## Matching a wanted minimum direct gap within crystals that contain nitrogen

Which of 14 crystals that contain nitrogen has a minimum direct gap of 4.58 eV, within 0.10 eV? The minimum direct gap is calculated with PBE in Quantum ESPRESSO 7.5, one candidate at a time. The geometries come from an earlier relaxation with r2SCAN.

The known mean atomic mass of the candidates is as follows.

| candidate | structure | mean atomic mass (u) |
|---|---|---|
| Al2BN3 | P6_3mc | 17.80 |
| In2BN3 | P6_3mc | 47.08 |
| Si3As3N | P6_3/m | 46.15 |
| Ge5SnN8 | R-3m | 42.42 |
| Al5BN6 | R3 | 19.15 |
| Ta3SbN4O4 | Cm | 65.39 |
| SiGeN2O | P2_1 | 28.95 |
| Hf3N4 | I-43d | 84.50 |
| ZrGe5N8 | R-3m | 40.46 |
| Si3N4 | Fd-3m | 20.04 |
| Sc2BN3 | P6_3mc | 23.79 |
| Sc2AlIn3N6 | Amm2 | 45.45 |
| Al2BN3 | P3m1 | 17.80 |
| Al5InN6 | Cm | 27.81 |

Among crystals that contain nitrogen, earlier results link a higher mean atomic mass to a smaller minimum direct gap in most cases. This guides the search.

The search begins with Ta3SbN4O4, which gives a minimum direct gap of 2.47 eV.

This is too low. So a crystal with a lower mean atomic mass is next: ZrGe5N8, with a mean atomic mass of 40.46 u. It gives 0.86 eV.

ZrGe5N8 does not follow the rule of thumb. Its result is further from the target. Other factors besides the mean atomic mass must matter. We go on. Since the result is too low, Al2BN3 (P6_3mc) comes next. Its mean atomic mass of 17.80 u is lower. The calculation gives 4.63 eV.

This crystal meets the target of 4.58 eV. No more candidates need testing.